### Determination of the biaxial strain in the (001) plane at which ZrHf3O8 (P1) attains a specified density

Calculations with MACE-MPA-0, carried out in MACE, were used to determine the biaxial strain in the (001) plane at which the density of ZrHf3O8 (P1) equals 9.10 g/cm³ within 0.01 g/cm³. Calculations are available only at the following settings: 0, +0.5, +1 and +1.5 %.

At 0 %, the initial calculation yields 9.16 g/cm³. As stretching a crystal usually lowers its density, and the value obtained so far was too high, the search continued with +0.5 %. The result was 9.10 g/cm³. With this result the target of 9.10 g/cm³ is met within the tolerance, and the search ends.